At which biaxial strain in the (100) plane does CoNiSi2 (Pmn2_1) reach a mean nearest-neighbour distance of 2.2512 Å, within 0.0010 Å? This is answered with PBEsol calculations in the unnamed plane-wave code. Only the settings -1.5, 0, +1.5 and +3 % are available for calculation.

The first run, at 0 %, gives 2.2547 Å. The search has so far given a value that is too high. We used the fact that stretching a crystal usually moves its atoms apart to choose the next setting. That setting is -1.5 %. The result is 2.2506 Å.

This is within the tolerance. The search is complete. Exactly 2.2512 Å corresponds to about -1.28 % when interpolated between the runs.